## Target volume per atom: a search among crystals that contain strontium

We are looking among 12 crystals that contain strontium for one with a volume per atom of 11.22 Å³, give or take 0.60 Å³. Candidates are calculated one by one with PBE+D3(BJ) in VASP 6.6.1. We already have the mean atomic mass for all candidates, as shown in the table.

| candidate | structure | mean atomic mass (u) |
|---|---|---|
| SrPd2As2 | I4/mmm | 90.06 |
| SrC8 | P6/mmm | 20.41 |
| SrCdCl4 | P-3m1 | 56.97 |
| SrAuSi3 | I4mm | 73.77 |
| Sr3SnO | Pm-3m | 79.51 |
| SrTiO3 | cubic perovskite | 36.70 |
| SrO | rock salt | 51.81 |
| SrSi | Cmcm | 57.85 |
| SrCl2 | fluorite | 52.84 |
| SrTe | rock salt | 107.61 |
| SrCu2Sb2 | P4/nmm | 91.65 |
| SrO | NiAs type | 51.81 |

For crystals that contain strontium, earlier results point to a trend: the mean atomic mass and the volume per atom mostly rise together. So a higher mean atomic mass suggests a larger volume per atom, and we pick accordingly. For the first candidate, SrPd2As2, the volume per atom is 19.50 Å³. Since the value is too high, we try SrSi, which has a lower mean atomic mass of 57.85 u. Result: 26.70 Å³. The result for SrSi goes the opposite way from what the rule of thumb suggests. Clearly more than mean atomic mass is at play here. We keep going. Since the value is too high, we try SrC8, which has a lower mean atomic mass of 20.41 u. Result: 11.46 Å³. This is the crystal we were looking for, so the search stops after three runs.